## Looking through crystals that contain sulfur for a target band gap

Among 13 crystals that contain sulfur, one with a band gap of 1.5 eV, within 0.1 eV, is wanted. The calculations are done with HSEsol in the unnamed plane-wave code, candidate by candidate. For the structure relaxation, r2SCAN was used, which is not the method behind the values shown here. The table below lists the mean atomic mass of each candidate, which is already known.

| candidate | structure | mean atomic mass (u) |
|---|---|---|
| ZnS | P6_3mc | 48.7 |
| CsInMoS4 | F-43m | 67.4 |
| Ca2MgS3 | Cc | 33.4 |
| Yb4SeS3 | Pm-3m | 108.4 |
| Cu2ZnSnS4 | I-4 | 54.9 |
| TaInS2 | P-6m2 | 90.0 |
| Na3InS2 | Pmmm | 41.3 |
| Zn3SeS2 | P-3m1 | 56.5 |
| CsCuMoS4 | F-43m | 60.1 |
| MgCu2SnS4 | I-4 | 49.8 |
| Mg2Zn2CdS5 | Imm2 | 45.2 |
| NaCrS2 | R-3m | 34.8 |
| SnS2 | Fd-3m | 60.9 |

Among crystals that contain sulfur, earlier results suggest that the band gap is mostly smaller when the mean atomic mass is higher. The search makes use of this trend. First, we calculate NaCrS2. The result is 2.3 eV. That is too high. Moving to a higher mean atomic mass, we take ZnS, whose mean atomic mass is 48.7 u. Its result is 3.3 eV. Against the rule of thumb, ZnS took us further from the target. The mean atomic mass is clearly not the only factor, so the search continues. Since the result is above the target, we look for a higher mean atomic mass. CsInMoS4, at 67.4 u, gives 1.4 eV. Since this is close enough to 1.5 eV, we have found the crystal and stop here after three runs.